Among 13 crystals that contain ruthenium, we look for an elastic constant C12 of 158.1 GPa with a tolerance of 7.0 GPa. The elastic constant C12 of each candidate is calculated with MACE-MPA-0 in MACE, one at a time. From earlier calculations, the formation energy of every candidate is already known:

| candidate | structure | formation energy (eV/atom) |
|---|---|---|
| TiRuO4 | P-42_1m | -2.10 |
| NaRu2BiO6 | P4/mmm | -1.16 |
| Ni5Ru2Si2Ge2 | P3m1 | -0.27 |
| TiAlRuBiO6 | R3 | -2.05 |
| CaRu2AsP | I4mm | -0.80 |
| RuWN2 | P4/mmm | 0.34 |
| Pt2Ru3 | P-3m1 | 0.65 |
| Zr3RuN4 | I4/mmm | -1.23 |
| TiAl2RuW | I4mm | -0.42 |
| CoRu2W | P4/mmm | -0.02 |
| NiAgRu6 | P-6m2 | 0.34 |
| Co3Ni2Ru | P3m1 | 0.09 |
| Ba2HfRuO6 | P4/mmm | -2.70 |

Earlier results for crystals that contain ruthenium show that those with a higher formation energy mostly have a higher elastic constant C12. This rule guides the choice of the next candidate.

We start with CaRu2AsP, which gives 68.9 GPa. The result is below the target. The next choice is a crystal with a higher formation energy: RuWN2, at 0.34 eV/atom. It gives 379.8 GPa. Linear estimate: a formation energy of about -0.47 eV/atom. Nearest candidate left: TiAl2RuW, with -0.42 eV/atom. Result: 160.6 GPa. No further crystals need to be checked, because this result is within the tolerance. This crystal is the one that was looked for.